The aim was to find which of 13 crystals of space group P4/mmm had a heat capacity at 300 K of 18.53 J/(K·mol of atoms), within 0.20 J/(K·mol of atoms). The heat capacity at 300 K was calculated for one candidate at a time with PBEsol in Quantum ESPRESSO 7.5. Values of the volume per atom from earlier calculations are given below for all candidates.

\begin{tabular}{lr}
\hline
candidate & volume per atom (Å³) \\
\hline
SrAuO2 & 14.80 \\
GaAlN2 & 8.89 \\
TiGaN2 & 9.57 \\
SrLa & 41.31 \\
Ca2TeSe & 28.33 \\
ZrAl & 18.74 \\
Ba2TeSe & 38.78 \\
AlCuRh2 & 12.81 \\
Na4SeS & 24.45 \\
CuAu & 14.16 \\
Sr2TeSe & 33.04 \\
Ba2SeS & 33.61 \\
Zr2CN & 12.25 \\
\hline
\end{tabular}

Among crystals of space group P4/mmm, earlier results had shown that the heat capacity at 300 K was mostly higher where the volume per atom was larger. The candidates were picked with this in mind.

1. The calculation for AlCuRh2, taken first, gave 23.77 J/(K·mol of atoms).
2. The result was too high. Next came GaAlN2, with a smaller volume per atom of 8.89 Å³, which gave 18.62 J/(K·mol of atoms).

The crystal sought had been found, after two runs.